Target: a lattice parameter a of 5.5122 Å for AlP (zinc blende), within 0.0020 Å. Setting: share of Al replaced by Ga. Method: PBE in GPAW 26.7.0. Calculations are available only at 0, 25, 50, 75 and 100 %.

At 50 %, the result is 5.5276 Å.

The value lies above the target. A second run, at 100 %, gives 5.5438 Å and shows the direction.

Drawing a straight line through the last two results points to about 2 %. At the nearest setting, 0 %, the result is 5.5114 Å.

It matches the target of 5.5122 Å within the tolerance. No further runs are needed.